This search identifies, among 12 crystals of three elements, a crystal whose minimum direct gap equals 1.11 eV within 0.10 eV, calculating one candidate at a time (PBE, GPAW 26.7.0). From earlier calculations, the candidates have the following formation energies:

```
candidate          formation energy (eV/atom)
SiSn3O8 (Immm)                         −1.784
Na3AuBr4 (I4/mmm)                      −1.207
BaAg2S2 (P-3m1)                        −0.880
ScAlSb2 (R3m)                          −0.274
LaYO3 (P3m1)                           −3.430
ScInSe3 (R-3c)                         −1.000
Al2SbAs (P3m1)                         −0.287
YAlO3 (Imma)                           −3.268
Ti2N2O (Cc)                            −1.791
SiGe5N8 (R-3m)                         −0.074
Sc3BiO6 (R3)                           −2.903
Na3Li2Cl5 (C2/m)                       −1.835
```

Earlier results for crystals of three elements show that a higher formation energy mostly goes with a smaller minimum direct gap, which guides the choice. The calculation begins with LaYO3 and yields 4.43 eV. This is too high, so a crystal with a higher formation energy follows: ScInSe3 (−1.000 eV/atom), giving 1.07 eV. This crystal meets the target of 1.11 eV, ending the search after two runs.